**The mean nearest-neighbour distance of ZnIr2B2 (I4/mmm) as a function of biaxial strain in the (001) plane**

For ZnIr2B2 (I4/mmm) I wanted the biaxial strain in the (001) plane at which the mean nearest-neighbour distance reaches 2.1930 Å, within 0.0020 Å. I searched for it with WC calculations in Quantum ESPRESSO. Runs can be done at -3.6, -2.4, -1.2 and 0 % and at no other setting.

I began with a run at 0 % and got 2.2217 Å. The value so far is too high. Since stretching a crystal usually moves its atoms apart, I moved to −2.4 %, which gave 2.1984 Å. Closer, but not yet there. Going further, to −3.6 %, gave 2.1898 Å. This search ended without a match. −3.6 % and −2.4 % are next to each other among the available settings, and their results enclose 2.1930 Å, yet both fall outside the tolerance. I record −3.6 % as the closest, with 2.1898 Å. Interpolating linearly between them puts the target at about −3.2 %.